Looking among 13 crystals of three elements for an effective hole mass of 0.426 mₑ within 0.030 mₑ. Effective hole mass is calculated for one candidate at a time, with r2SCAN+D4 in the unnamed code.

Earlier calculations give the minimum direct gap of each candidate:

| candidate | structure | minimum direct gap (eV) |
|---|---|---|
| SrCd2O3 | Immm | 1.16 |
| Al4AsP3 | Amm2 | 1.78 |
| In2SeS | P-3m1 | 1.06 |
| GaInS2 | P6_3mc | 1.51 |
| CaMg2N2 | P-3m1 | 2.82 |
| K4Br3Cl | Im-3m | 5.01 |
| Ca2ZnO3 | P-3m1 | 4.02 |
| CsS2O6 | R-3m | 1.26 |
| BaLi2Si4 | Ima2 | 1.28 |
| LiH2N | I-4 | 4.14 |
| Al5As2P3 | R3m | 2.74 |
| InCuSe2 | P6_3/mmc | 0.80 |
| B2PN | P-6m2 | 0.56 |

In earlier results for crystals of three elements, the effective hole mass is mostly larger when the minimum direct gap is larger. This is used to pick candidates.

Beginning with B2PN, the result is 0.115 mₑ. That is too low, so the next candidate has a larger minimum direct gap: In2SeS, with 1.06 eV. It gives 0.297 mₑ. The last two results, joined by a straight line, reach the target at a minimum direct gap of approximately 1.41 eV. The next candidate is therefore GaInS2 (1.51 eV), giving 0.417 mₑ. This is the crystal sought, found after three runs.